This search targets a density of 7.415 g/cm³, within 0.300 g/cm³, among 13 crystals that contain carbon. Each candidate is calculated separately with PBE in VASP. For all candidates, the mean atomic mass is available beforehand:

```
candidate         mean atomic mass (u)
Hf3CN2 (I4/mmm)                  95.92
SnC7 (P-43m)                     25.35
HfTi3WC5 (R3m)                   56.60
TiVC (P3m1)                      36.94
Hf4Cr2CN (P-3m1)                105.50
GeSnCO (P3m1)                    54.84
Nb6SiC2N3 (Amm2)                 54.30
Ta3Nb3C4 (P3m1)                  86.96
HfCo3C2 (P6/mmm)                 63.22
LiScC2 (P4/nmm)                  18.98
Nb2VC3 (Immm)                    45.46
Ti2SiC (Pmmn)                    33.96
Ta5C6 (P6_3/mcm)                 88.80
```

Guided by earlier results for crystals that contain carbon, in which the density is mostly higher where the mean atomic mass is higher, the search proceeds accordingly.

1. Starting with Ta5C6, we obtain a density of 12.309 g/cm³.
2. The value is too high. Next comes Nb2VC3, with a lower mean atomic mass of 45.46 u, giving 7.045 g/cm³.
3. From a straight line through the latest two points, the target corresponds to a mean atomic mass of about 48.51 u. We calculate Nb6SiC2N3 (54.30 u), the closest match, and obtain 7.404 g/cm³.

After three runs, this crystal is identified as the one sought.